**Finding the biaxial strain in the (001) plane at which WO3 (P-42_1m) has a desired band gap**

Using Quantum ESPRESSO with PBE, we searched for the biaxial strain in the (001) plane that brought the band gap of WO3 (P-42_1m) to 1.57 eV, within a tolerance of 0.04 eV. Only the settings -1.5, -0.75, 0, +0.75 and +1.5 % were available for the calculations.

We started at 0 % and obtained 1.36 eV. With the value below the target and only one run available, the direction was unknown. A second run at +0.75 % gave 1.55 eV. This value fell within the tolerance, so the search was concluded after two runs.